This entry looks for the pressure at which AlNi (CsCl type) has a Drude plasma energy of 7.262 eV, within 0.009 eV. The runs use PBEsol in GPAW. Only 0, 2, 4 and 8 GPa can be used as settings.

Starting at 0 GPa gives a value of 7.235 eV.

The search began at the end of the range. That first value was too low. So the remaining settings all lie on one side. Next comes 2 GPa, which gives 7.279 eV. 0 GPa and 2 GPa are neighbouring settings. The target of 7.262 eV lies between their results. Neither result is within the tolerance. The closer one is 2 GPa, with 7.279 eV. A straight line between the two results reaches 7.262 eV at about 1.2 GPa.